### Determination of the strain along [0001] under uniaxial stress at which Al3Ni (R-3m) attains a target mean nearest-neighbour distance

The question addressed was at which strain along [0001] under uniaxial stress the mean nearest-neighbour distance of Al3Ni (R-3m) attains 2.545 Å, within 0.001 Å. It was answered by PBE calculations performed with CP2K. The accessible settings are restricted to -0.75, 0, +0.75 and +1.5 %, and no runs are possible at any other value.

The first run, at 0 %, gave 2.552 Å. A value that is too high has been obtained up to this point. Since stretching a crystal usually moves its atoms apart, the setting -0.75 % is selected next, and the result is 2.545 Å. The tolerance is met, and the search is concluded with two runs in total.